**Tuning the Young's modulus of GaN (wurtzite): a search over pressure**

This entry records a search for the pressure that brings the Young's modulus of GaN (wurtzite) to 277.5 GPa, with a tolerance of 0.4 GPa. Each run uses PBEsol in Quantum ESPRESSO. Calculations are available only at 0, 3, 6, 9 and 12 GPa.

A first run at 6 GPa yields 276.3 GPa. This lies below the target. To establish the direction, a second run is carried out at 12 GPa, which gives 279.7 GPa. A straight line through the last two runs reaches the target at about 8.1 GPa. The nearest available setting is 9 GPa, which gives 278.3 GPa. The search ends without a match. Settings 6 GPa and 9 GPa are neighbours whose results bracket 277.5 GPa, yet both fall outside the tolerance. Of the two, 9 GPa comes closest at 278.3 GPa. Linear interpolation puts the target at roughly 7.8 GPa.